Which pressure brings the density of ReMoS4 (P-6m2) to 6.82 g/cm³ within 0.02 g/cm³? Runs with PBE+D3(BJ) in GPAW 26.7.0 answer this. The available settings are 0, 1, 2 and 4 GPa. No other settings can be run.

First run: 0 GPa, giving 6.70 g/cm³. The value so far is too low. Since pressure raises the density, the next setting is 1 GPa. It gives 6.82 g/cm³. That matches 6.82 g/cm³ within the tolerance, and the search is done.